### Required biaxial strain in the (0001) plane for a given band gap of WSe2 (P6_3/mmc)

The question is at which biaxial strain in the (0001) plane the band gap of WSe2 (P6_3/mmc) reaches 0.854 eV, within 0.020 eV. I answer it with rSCAN calculations in GPAW 26.7.0. Structural relaxation was done separately, with PBE+D3(BJ), before the calculations reported here. My runs are limited to 0, +1.5, +3 and +4.5 %.

My first setting was 0 %, which gives 0.969 eV.

The first run was at the end of the setting range, and its value was too high. With only one direction left, I moved to +3 %, which gave 0.859 eV.

That meets the target within tolerance. I ended the search after two runs.